For AlRu (CsCl type), the strain along [110] under uniaxial stress is sought that brings the uniaxial stress to 2.75 GPa, within 0.50 GPa, using PBEsol calculations in the unnamed code. Calculations are available only at -1.6, -0.8, +0.8 and +1.6 %.

Starting at -0.8 %, the value is -2.53 GPa. The value so far is too low. Since more stretching needs more tensile stress, the next run uses +0.8 %, which gives 2.44 GPa. The value falls within the tolerance, and no further runs are needed.